At what share of Cl replaced by H does the longitudinal speed of sound of NaCl (rock salt) come to 4.9 km/s, to within 0.1 km/s? I looked for it with PET-OMAD-S, run in UPET. The runs are limited to 0, 25, 75 and 100 %.

I started at 100 %. That gives 5.7 km/s.

Since the first run already used a setting at the end of the range, there was nowhere to go but back. Its value had been too high. I moved to 25 %. That run gives 4.9 km/s.

That is close enough to the target of 4.9 km/s, and I stopped there.